Screening crystals of space group R32 for a wanted band gap

This search goes through 13 crystals of space group R32 to find one with a band gap of 5.750 eV, within 0.200 eV. The band gap is calculated for one candidate at a time, using LDA in GPAW. Before these calculations, all structures were relaxed with PBE. Known mean atomic mass of the candidates:

\begin{tabular}{lr}
\hline
candidate & mean atomic mass (u) \\
\hline
KBe2BO3F2 & 17 \\
AlGaO3 & 29 \\
RbBe2BO3F2 & 22 \\
TiAl2PbO6 & 41 \\
Al3GaO6 & 25 \\
LaYSc2O6 & 41 \\
Sr2SiCO6 & 31 \\
HfAl2PbO6 & 54 \\
LaYAl2O6 & 38 \\
ZrAl2PbO6 & 45 \\
GaInO3 & 47 \\
Au5Bi & 199 \\
LaLuSc2O6 & 50 \\
\hline
\end{tabular}

Among crystals of space group R32, a higher mean atomic mass has mostly gone together with a smaller band gap in earlier results, which helps guide the choice here.

Starting with Al3GaO6, we get 4.489 eV.

Too low, so the next candidate should have a lower mean atomic mass. We take KBe2BO3F2 (17 u) and get 5.687 eV.

KBe2BO3F2 meets the target with 5.687 eV, close enough to 5.750 eV. That took two runs.